Finding the shear strain between [010] and [100] at which AlGa5Sb6 (Cm) reaches a target mean nearest-neighbour distance

I looked for the shear strain between [010] and [100] that brings the mean nearest-neighbour distance of AlGa5Sb6 (Cm) to 2.649 Å, within 0.001 Å, using PET-OMat-S+D3(BJ) in UPET and trying one setting after another. The settings open to us are 0, +1.8, +3.6 and +5.4 %, and no other values can be run.

My starting point was 0 %, and the result there was 2.654 Å. Since the starting run sat at the extreme end of the range and its result was already too high, the search could only move the other way. I tried +3.6 % next and got 2.649 Å. Since this lies within the tolerance, the search was complete after two runs.